Which of 14 crystals that contain antimony has a shear modulus of 29.6 GPa, give or take 1.0 GPa? To answer this, we calculate the shear modulus of one candidate after another, using PET-OMat-S+D3(BJ) in UPET. For every candidate the volume per atom is known from earlier calculations, and the table below summarises these values.

```
candidate            volume per atom (Å³)
Cs5Sr2BiSb2 (I4mm)                 48.569
Bi2Sb4Te6Se3 (C2/m)                30.673
In2SbP (Pmn2_1)                    29.925
AlGaInSb3 (Pm)                     30.878
TaNbSb2 (C2)                       20.783
AlGaInSbAs2 (Pm)                   26.669
InBi2SbTe6 (Pm)                    32.065
InSb3Te4Se2 (Cm)                   29.491
Bi3SbS4Br4 (Pm)                    26.695
Cs5Sr2Bi2Sb (I4mm)                 49.355
InBi2SbS6 (Cm)                     23.657
Al4GaInSb2As4 (Cm)                 25.561
Bi6Sb2Te10SeS (P1)                 32.498
BiSb3Te6 (R-3m)                    32.538
```

For crystals that contain antimony, earlier results suggest that a larger volume per atom mostly goes with a lower shear modulus. This trend helps us decide which candidate to try next.

As a first candidate we take Cs5Sr2Bi2Sb, which gives 8.0 GPa. That falls short of the target, so we move to Bi6Sb2Te10SeS, which has a smaller volume per atom of 32.498 Å³. The calculation gives 17.4 GPa. Since we are below the target, the next candidate should have a smaller volume per atom. We choose Al4GaInSb2As4, whose volume per atom is 25.561 Å³, and get 32.5 GPa. A straight line through the last two results puts the target at a volume per atom of about 26.893 Å³. Of the candidates left, Bi3SbS4Br4 is closest, at 26.695 Å³. It gives 11.9 GPa. The result lies below the target. Following the rule of thumb, we pick a crystal whose volume per atom is smaller, namely AlGaInSbAs2 (26.669 Å³), and obtain 29.3 GPa. This crystal is therefore the one we were looking for, and the search ends here.